### Searching crystals of space group Pmmm that contain chlorine for a chosen mean nearest-neighbour distance

The question is which of 12 crystals of space group Pmmm that contain chlorine has a mean nearest-neighbour distance of 3.0422 Å, within 0.0400 Å. The mean nearest-neighbour distance is calculated for one candidate at a time with PBEsol in VASP. The table gives the known mean atomic mass for every candidate.

```
candidate      mean atomic mass (u)
Ca6As2Br3Cl3                   52.6
Cs2Pb2I3Cl3                   116.7
Cs2GeSnBr3Cl3                  80.3
Cs2CdSnBr3Cl3                  84.3
Sn2NClF4                       45.4
Y2PICl2                        67.8
Mn2NClF2                       32.9
CsSnBr2Cl                      89.4
Y2PBrCl2                       59.9
SrCaAsCl                       59.5
CsPbIBrCl                     116.5
Y2PCl2F                        49.8
```

Earlier results for crystals of space group Pmmm that contain chlorine show a trend. Those with a higher mean atomic mass mostly have a larger mean nearest-neighbour distance. This guides the choice of candidate.

The search starts with Y2PBrCl2. The result is 2.7076 Å.

The target is higher. Hence Cs2CdSnBr3Cl3 is tried, whose mean atomic mass is higher at 84.3 u. Its value is 2.9180 Å.

The linear estimate from the last two results is a mean atomic mass of roughly 98.7 u. CsSnBr2Cl, with 89.4 u, is the closest of those left, and its result is 3.0478 Å.

This is the crystal sought. The search stops after three runs.